**Locating the strain along [010] under uniaxial stress at which SnS (Cmcm) reaches a set band gap**

Question: at which strain along [010] under uniaxial stress does the band gap of SnS (Cmcm) reach 0.383 eV, within 0.005 eV? We answer it with calculations using SCAN in VASP. All structures were first relaxed with r2SCAN+rVV10. The calculations here then started from them. The available settings are -1.6, -0.8, 0, +0.8 and +1.6 %. There are no runs at any other setting.

First run, at 0 %: 0.353 eV.
That is too low, and one run does not tell us which way to go. So a second run at +1.6 %: it gives 0.314 eV.
A linear estimate from the last two runs gives about −1.23 %. The closest available setting is −1.6 %, and it gives 0.421 eV.
A straight line through the last two runs reaches the target at about −0.46 %. The nearest available setting is −0.8 %, which gives 0.385 eV.
This lies within the tolerance of the target, and the search is done.